The question addressed here is which biaxial strain in the (0001) plane yields a minimum direct gap of 3.701 eV for AlB5N6 (R32), within 0.010 eV. It is answered by PBE+D3(BJ) calculations in VASP 6.6.1. Only the settings -2, -1, 0, +1 and +2 % could be sampled in the runs.

At −2 %, a value of 3.909 eV is obtained.

Since the value at the extreme setting used first was too high, the search was continued on the only remaining side, with −1 %. A value of 3.838 eV was obtained.

The last two runs define a straight line that meets the target near +0.9 %. The closest setting that can be used is +1 %, which gives 3.700 eV.

Since the deviation from 3.701 eV is within the tolerance, this setting was accepted and the search was terminated after three runs.

All runs described above are listed in the following table in the order in which they were performed.

```
strain (%),minimum direct gap (eV)
-2,3.909
-1,3.838
1,3.700
```